# Band gap of crystals of four elements and selection of a candidate

This search concerns 11 crystals of four elements, of which one with a band gap within 0.200 eV of 3.014 eV is to be found. Each candidate is evaluated separately in VASP 6.6.1 with CAM-B3LYP. All structures were relaxed beforehand with HSE06, and these geometries were kept for the present calculations.

For guidance, the mean atomic mass of every candidate, known in advance, is tabulated below.

| candidate | mean atomic mass (u) |
|---|---|
| MgIn2SnAs4 (Aem2) | 84.0 |
| MgIn2SnAs4 (I-4) | 84.0 |
| Na4P3C4N (Amm2) | 20.6 |
| NaLiTa2O6 (R3) | 48.8 |
| Mg2CdHg2Te5 (Imm2) | 120.0 |
| Rb2KNb3O9 (P3m1) | 42.2 |
| Mg2CdHg2Te5 (C222) | 120.0 |
| Zr2HfTiS8 (C222) | 55.4 |
| Na4P3C4N (Fmm2) | 20.6 |
| Mg2CdHg2Te5 (C222_1) | 120.0 |
| RbK2Nb3O9 (P3m1) | 39.1 |

For crystals of four elements, earlier results indicate that the band gap is mostly smaller where the mean atomic mass is higher. The candidates are chosen on this basis.

A first calculation for Na4P3C4N (Fmm2) gave a band gap of 6.863 eV.

To bring the value down, the search moved to a higher mean atomic mass: MgIn2SnAs4 (Aem2), with 84.0 u, gave 3.022 eV.

The result lies within the tolerance, and the crystal is taken as the one that was looked for.